For RuAs2 (Pnnm), the mean nearest-neighbour distance depends on strain along [010] under uniaxial stress. The aim is a value of 2.4566 Å, within 0.0010 Å. The calculations are done with WC in SIESTA. The settings at which a calculation may be performed are restricted to 0, +0.5, +1 and +1.5 %.

The first run is at 0 %. It gives 2.4492 Å.
So far the result was too low. It is known that stretching a crystal usually moves its atoms apart. That pointed to +1 % as the next setting. The run gave 2.4642 Å.
Draw a straight line through the last two results. It meets the target near +0.49 %. The closest setting is +0.5 %, which gives 2.4566 Å.
The target is met within the tolerance. That ends the search after three runs.